Calculations with rev-vdW-DF2 in CP2K 2026.2 were used to find the pressure at which SrPbBr4 (P4/nmm) has a volume per atom of 28.3 Å³, within 0.3 Å³. The accessible settings are restricted to 0, 2, 4 and 8 GPa.

The initial run at 0 GPa resulted in 32.4 Å³. So far the result is too high. It is known that pressure lowers the volume per atom. The search therefore moves to 4 GPa. There the value is 28.2 Å³. This meets the tolerance. In total, the search required two runs. From interpolation between the runs, exactly 28.3 Å³ corresponds to about 3.90 GPa.